We look for the biaxial strain in the (100) plane that brings the in-plane stress of YVO4 (I4_1/amd) to -3.02 GPa, within 0.60 GPa, using PET-OMat-S calculations in UPET 0.3.1. We can compute the crystal only at -2, -1, +1 and +2 %.

Starting at +2 %, we get 5.23 GPa. So far the result is too high, and physics points the way: more stretching needs more tensile stress. The search therefore tries -1 % and obtains -3.12 GPa. This result lies close enough to the target of -3.02 GPa, and the search ends after two runs.